Among 10 crystals of three elements, one with a longitudinal speed of sound of 6.7 km/s, within 0.2 km/s, is sought. Calculations use MACE-MPA-0+D3(BJ) in MACE 0.3.16, one candidate per run. The table lists the volume per atom of every candidate, taken from earlier calculations.

```json
[
  {"candidate": "SnSiO4", "structure": "I-4", "volume per atom (Å³)": 17.761},
  {"candidate": "ZrPtSn", "structure": "half-Heusler", "volume per atom (Å³)": 21.305},
  {"candidate": "CuAgCl2", "structure": "P4/mmm", "volume per atom (Å³)": 18.887},
  {"candidate": "VAlO4", "structure": "Cmmm", "volume per atom (Å³)": 9.469},
  {"candidate": "GaAlAs2", "structure": "P-4m2", "volume per atom (Å³)": 22.855},
  {"candidate": "GdGa3O6", "structure": "R3", "volume per atom (Å³)": 10.888},
  {"candidate": "HfZnO3", "structure": "R3c", "volume per atom (Å³)": 11.708},
  {"candidate": "Hf3Si3N8", "structure": "R3", "volume per atom (Å³)": 11.318},
  {"candidate": "Al4AsN3", "structure": "P-43m", "volume per atom (Å³)": 12.602},
  {"candidate": "Y2ZrO5", "structure": "C2/c", "volume per atom (Å³)": 14.510}
]
```

Among crystals of three elements, a larger volume per atom has mostly gone with a lower longitudinal speed of sound in earlier results. The search uses this to choose candidates.

Starting with Al4AsN3, the calculated longitudinal speed of sound is 7.8 km/s.

SnSiO4 follows, chosen for its larger volume per atom of 17.761 Å³. Result: 3.7 km/s.

Linear estimate: volume per atom near 13.986 Å³. The nearest remaining candidate, Y2ZrO5 at 14.510 Å³, gives 6.6 km/s.

That meets the target within the tolerance. This crystal is the one sought, and the search ends here.